To see where the volume per atom of AlBPN (P-6m2) comes to 13.893 Å³ within 0.020 Å³, I varied the strain along [11-20] under uniaxial stress and calculated each case with PBE+D3(BJ) in GPAW. The settings available to me are -4.5, -3, -1.5 and 0 %, and nothing in between.

At -4.5 %, the first result was 13.604 Å³. The last result was too low, and since stretching a crystal usually gives it more volume, -3 % was the sensible next setting. That run gave 13.760 Å³. A linear estimate from the two latest runs gives about -1.7 %. The nearest available setting is -1.5 %, and there the result was 13.904 Å³. This meets the target of 13.893 Å³ within the tolerance, and I ended the search after three runs.